The volume per atom of CuI (P4/nmm) depends on the strain along [110] under uniaxial stress. We look for the strain along [110] under uniaxial stress that gives 26.175 Å³, within 0.001 Å³. For this we run r2SCAN+rVV10 calculations in VASP 6.6.1. Only a fixed set of settings is available. These are -2, -1, 0, +1 and +2 %.

We begin with 0 %. This gives 26.204 Å³.
We are above the target. With one run, the trend is unknown. The next run is at +1 % and gives 26.175 Å³.
The value lies within the tolerance. We stop after two runs.